This section searches for the biaxial strain in the (001) plane that brings the mean nearest-neighbour distance of ZnS (zinc blende) to 2.3338 Å, to within 0.0008 Å, using PBEsol calculations in SIESTA. The choice is limited to -3, -2, -1 and 0 %, since these are the only settings at which runs can be made.

The first run, at -1 %, gives 2.3289 Å.

Here the value is too low, and stretching a crystal usually moves its atoms apart. This points to 0 % as the next setting, which yields 2.3342 Å.

The result lies within the tolerance, and the search stops here.

An interpolation between the runs places the exact value of 2.3338 Å at about -0.08 %.